This search covers 14 crystals of three elements. The goal is a refractive index of 1.485, within 0.040. Candidates are calculated one at a time with PBEsol in the unnamed code. We start from known values. The table shows the minimum direct gap of each candidate, taken from earlier calculations.

```
candidate                  minimum direct gap (eV)
RbTaO3 (cubic perovskite)                      2.5
Al5GaAs6 (Pmm2)                                1.3
MgZn4S5 (Imm2)                                 2.3
Tl2ICl (Amm2)                                  1.6
SiPb2O4 (I4/mmm)                               2.1
Nb6PbO16 (Amm2)                                2.3
KLuS2 (R-3m)                                   3.0
CdSiO3 (R-3)                                   2.6
NaInS2 (Pna2_1)                                2.1
MgZn3S4 (P-43m)                                2.3
RbCdF3 (cubic perovskite)                      4.7
BaTiO3 (cubic perovskite)                      1.9
SrMg2F6 (P-3m1)                                6.4
ScAl2N3 (P3m1)                                 2.9
```

Earlier results for crystals of three elements show a trend. Those with a larger minimum direct gap mostly have a lower refractive index. We use this to choose the next candidate.

1. First comes SiPb2O4. The calculated refractive index is 2.610.
2. We are above the target. Next is SrMg2F6, with a larger minimum direct gap of 6.4 eV. Its result is 1.502.

This is the crystal we were looking for. The search stops here.